The runs below search 14 crystals of space group Pm-3m for one whose bulk modulus is 258 GPa, allowing 10 GPa either way. Each run covers one candidate and uses PBEsol in Quantum ESPRESSO 7.5. Earlier calculations give the mean nearest-neighbour distance for every candidate, as shown in the following table.

| candidate | mean nearest-neighbour distance (Å) |
|---|---|
| Ca4TeS3 | 2.914 |
| HfNb3C4 | 2.242 |
| HfTa3CN3 | 2.209 |
| Sc4Se3N | 2.602 |
| Pb4Te3Se | 3.179 |
| Na4IBr3 | 3.037 |
| Sc3GaC | 2.398 |
| TiNb3C4 | 2.207 |
| Na8Se3S | 2.878 |
| KLi3I4 | 3.147 |
| Sr4TeS3 | 3.079 |
| Hf3CdN4 | 2.273 |
| Na8SeO3 | 2.518 |
| ZrNb3C4 | 2.249 |

Within crystals of space group Pm-3m, previous results show an opposite trend between the two properties: as the mean nearest-neighbour distance increases, the bulk modulus mostly decreases. The next candidate is chosen with this in mind. The search starts with Na4IBr3, whose bulk modulus turns out to be 20 GPa. To bring the result up, the search picks a crystal with a smaller mean nearest-neighbour distance: Hf3CdN4 (2.273 Å). It gives 257 GPa. This crystal fits the search, and no further candidates are needed.